**Screening crystals with the half-Heusler structure that contain germanium for a target elastic constant C44**

We search 9 crystals with the half-Heusler structure that contain germanium for a crystal with an elastic constant C44 of 24 GPa, accepting deviations up to 2 GPa. Each candidate is calculated separately with MACE-MPA-0 in MACE 0.3.16.

The following table lists the volume per atom of each candidate, as known from earlier calculations.

```
candidate  volume per atom (Å³)
ZrPtGe                   19.816
ZrNiGe                   17.077
PtGeAs                   19.015
NaAlGe                   21.711
HfNiGe                   16.741
LiInGe                   21.527
NbCoGe                   15.751
TiNiGe                   15.152
NiSiGe                   14.827
```

The choice of candidate follows a trend seen in earlier results for crystals with the half-Heusler structure that contain germanium: where the volume per atom is larger, the elastic constant C44 is mostly lower. The calculation for NiSiGe, the first candidate, yields 32 GPa. Since the result lies above the target, we turn to a crystal with a larger volume per atom, namely NbCoGe at 15.751 Å³. It gives 82 GPa. With NbCoGe the value moved in the wrong direction, so the volume per atom alone does not decide the result. Nevertheless, the search is continued. To bring the value down toward the target, a crystal with a larger volume per atom is chosen next: LiInGe, at 21.527 Å³, which gives 24 GPa. This lies within the tolerance around the target of 24 GPa, so this crystal is the one sought, found after three runs.